At which pressure does KLaHf2O6 (Fm-3m) reach a band gap of 3.47 eV, within 0.01 eV? Runs with r2SCAN in VASP answer this. Only 0, 3, 6, 9 and 12 GPa are open for calculation.

Starting at 0 GPa: 3.28 eV.

Too low on the first run, which already used an extreme setting. The search can only continue on the opposite side. 3 GPa gives 3.35 eV.

Straight-line estimate: 8.1 GPa. Next run at 9 GPa, the nearest available, returns 3.47 eV.

This is within tolerance of the target, so the search ends.